Matching a wanted density of states near the Fermi level across crystals of space group P-6 that contain phosphorus

The search covers 11 crystals of space group P-6 that contain phosphorus and looks for a density of states near the Fermi level of 0.485 states/eV per atom, allowing 0.010 states/eV per atom. Candidates are calculated singly with PBEsol, using VASP 6.6.1. For each candidate, the mean nearest-neighbour distance is known from previous calculations. The values are as follows.

| candidate | mean nearest-neighbour distance (Å) |
|---|---|
| Ta2NbP3 | 2.42 |
| Cd3Ag3AsP2 | 2.67 |
| Mn3Ni3AsP2 | 2.27 |
| Ta2VP3 | 2.40 |
| Mn3Co3AsP2 | 2.27 |
| Ni6As2P | 2.27 |
| TaWMoP3 | 2.46 |
| TaNbMoP3 | 2.48 |
| Mn3Ru3AsP2 | 2.42 |
| Zn3Ag3AsP2 | 2.57 |
| Hf3Ru3BiAsP | 2.55 |

Since, among crystals of space group P-6 that contain phosphorus, the density of states near the Fermi level has mostly been lower where the mean nearest-neighbour distance is larger, the workflow takes this into account when choosing the next candidate.

1. Starting the search, TaNbMoP3 is calculated first and gives 0.421 states/eV per atom.
2. Since the result lies below the target, a crystal with a smaller mean nearest-neighbour distance is taken next: Ta2NbP3, at 2.42 Å, which gives 0.396 states/eV per atom.
3. For Ta2NbP3 the value moved away from the target, which the rule of thumb did not predict. The mean nearest-neighbour distance therefore does not decide the outcome alone, and the search continues. With the last result too low, Mn3Ni3AsP2 is chosen next for its smaller mean nearest-neighbour distance of 2.27 Å. Its calculation gives 0.631 states/eV per atom.
4. The linear estimate from the last two results is a mean nearest-neighbour distance of about 2.36 Å. Among those left, Ta2VP3 lies closest (2.40 Å) and gives 0.483 states/eV per atom.

The result matches the target of 0.485 states/eV per atom within the tolerance, so the search stops with this crystal.